Adjustment of strain along [0001] under uniaxial stress to reach the required minimum optical phonon frequency of TaNbC2 (R-3m)

At which strain along [0001] under uniaxial stress does the minimum optical phonon frequency of TaNbC2 (R-3m) come to 95.20 cm⁻¹, within 0.80 cm⁻¹? MACE-MPA-0 calculations in MACE were used to find out. The calculations could be set up at 0, +0.75, +1.5 and +2.25 % and at no other settings.

The first run, at +1.5 %, gave 93.39 cm⁻¹. The first value was below the target. A probe at +0.75 % was made next and yielded 97.26 cm⁻¹. The search ended without a match. +0.75 % and +1.5 % were adjacent settings whose results bracketed 95.20 cm⁻¹, yet both fell outside the tolerance. +1.5 % came closest at 93.39 cm⁻¹, and a straight line between the two results reached the target at roughly +1.15 %.